**Search among crystals that contain platinum for a given Young's modulus**

Sought: which of 9 crystals that contain platinum has a Young's modulus of 67 GPa, within 6 GPa. The Young's modulus is calculated with MACE-MPA-0 in MACE 0.3.16, one candidate at a time.

Known volume per atom of the candidates, from previous calculations:

| candidate | structure | volume per atom (Å³) |
|---|---|---|
| YAgPt2O4 | I4/mmm | 13.515 |
| FeNi9PdPt | P4mm | 11.854 |
| PdPtTe4 | Pca2_1 | 25.091 |
| Sr3Pt2O7 | C2/m | 14.040 |
| MnFeCo5Pt | Pmmm | 12.100 |
| Al4CoNiPt2 | Pm | 13.467 |
| CuPtSn2 | Pnnm | 20.067 |
| Fe2NiPt | Pmmm | 12.871 |
| Co4Ni8PdPt | P2/m | 11.785 |

Previous results for crystals that contain platinum indicate that a larger volume per atom mostly comes with a lower Young's modulus. Candidates were chosen with this in mind. The first candidate is Al4CoNiPt2, with a Young's modulus of 174 GPa. The result is too high, so a crystal with a larger volume per atom is taken next: CuPtSn2, with 20.067 Å³. It gives 89 GPa. To bring the result down, PdPtTe4 is calculated next, with a larger volume per atom of 25.091 Å³. It gives 65 GPa. This crystal is the one sought, and the search ends.